This search looked for an elastic constant C13 of 202 GPa, within 7 GPa, among 10 crystals of two elements. The elastic constant C13 was computed candidate by candidate with r2SCAN in the unnamed code. Values of volume per atom for all candidates were available from earlier calculations and are tabulated below.

```
candidate	structure	volume per atom (Å³)
SrSi2	R-3m	24.9
NbPb2	P6_222	23.2
Na2Te	P6_3/mmc	27.8
Hf2Co	I4/mcm	17.8
LiPt8	I4/mmm	14.8
AlCu2	I4/mmm	12.3
NbSi2	P6_422	14.6
ZrB2	P6/mmm	10.3
WN	wurtzite	11.7
SiO2	I-42d	14.9
```

The choice of candidates followed a trend seen in earlier results for crystals of two elements: where the volume per atom was larger, the elastic constant C13 was mostly lower.

Candidate 1, WN, gave an elastic constant C13 of 255 GPa.

Above target, so the search moved to a larger volume per atom: LiPt8 (14.8 Å³) gave 198 GPa.

The match was found here, after two runs.